Of 9 crystals of space group P6/mmm, which reaches an elastic constant C44 of 23 GPa (tolerance 3 GPa)? Each candidate is calculated in turn with SevenNet-l3i5 in SevenNet.

Candidates and their formation energy from prior calculations:

```
candidate  formation energy (eV/atom)
YCo3NiB                        -0.361
ZrRh3B2                        -0.603
IrPb                            0.246
TiCo6Si6                       -0.594
FeCoSn2                        -0.104
Cs2Zn3N2O                      -0.013
FePdSn2                        -0.224
SrHfCu10                       -0.028
LaZn3Si2                       -0.222
```

For crystals of space group P6/mmm, formation energy and elastic constant C44 have mostly moved in opposite directions in earlier results: a higher formation energy, a lower elastic constant C44. Candidates are picked accordingly.

Run 1: IrPb. Result 17 GPa. A lower formation energy should raise the result. Candidate Cs2Zn3N2O (-0.013 eV/atom) gives 2 GPa. Contrary to the expected trend, Cs2Zn3N2O ends up further from the target. The formation energy does not account for everything. Being below the target, this result points to a crystal with a lower formation energy. LaZn3Si2, whose formation energy is -0.222 eV/atom, gives 23 GPa. With 23 GPa, LaZn3Si2 meets the target. Runs made: three runs.